### ZrTiS6 (Pm): locating a target lattice parameter a as a function of share of S replaced by Se

A target lattice parameter a of 5.335 Å for ZrTiS6 (Pm), within 0.020 Å, is approached by varying the share of S replaced by Se, with each run computed using r2SCAN+D3(BJ) in the unnamed code. Runs could be performed at 0, 33.3, 50, 83.3 and 100 % only.

A value of 5.209 Å results from the initial calculation at 50 %.

A value below the target is obtained, so a second point is required to establish the trend. At 83.3 %, 5.325 Å results.

The result falls within the tolerance, and the search was terminated at this point.